This entry looks for the share of Nb replaced by Ta at which Nb2N (P-31m) has a density of 11.5 g/cm³, within 0.5 g/cm³. The runs use PBE in VASP. Calculations can be run at 0, 33.3, 66.7, 83.3 and 100 % and at no other settings.

At 100 %, the first result is 15.4 g/cm³. The search began at the end of the range. That first value was too high. So the remaining settings all lie on one side. Next comes 66.7 %, which gives 13.0 g/cm³. A linear estimate from the last two runs puts the target near 46 %. The run is made at 33.3 %, the closest available setting. The result is 10.6 g/cm³. Between 33.3 % and 66.7 % there is no further setting. The target of 11.5 g/cm³ lies between their two results. Each misses it by more than the tolerance. The closer is 33.3 %, giving 10.6 g/cm³. A linear estimate places the target near 46 %.

The table below lists every run in chronological order.

| share replaced (%) | density (g/cm³) |
|---|---|
| 100 | 15.4 |
| 66.7 | 13.0 |
| 33.3 | 10.6 |